The task is to find the pressure at which the lattice parameter a of Zr5TaC4 (P3m1) reaches 3.2902 Å, within 0.0020 Å. This is answered by calculations with PBE in VASP. The settings for which runs can be made are limited to 0, 1.5, 3 and 4.5 GPa. Values between or beyond these cannot be calculated.

A first run is made at 0 GPa. It gives 3.3021 Å. It is known that pressure usually shortens the lattice parameters. As the value so far is too high, the next setting lies on the side this indicates, and the run at 3 GPa gives 3.2796 Å. A straight line through the last two runs reaches the target at about 1.6 GPa. The nearest available setting is 1.5 GPa, which gives 3.2907 Å. The target is thus met within the tolerance, and the search concludes after three runs.

The table below summarises every run described so far, arranged in the order of execution.

| pressure (GPa) | a (Å) |
|---|---|
| 0 | 3.3021 |
| 3 | 3.2796 |
| 1.5 | 3.2907 |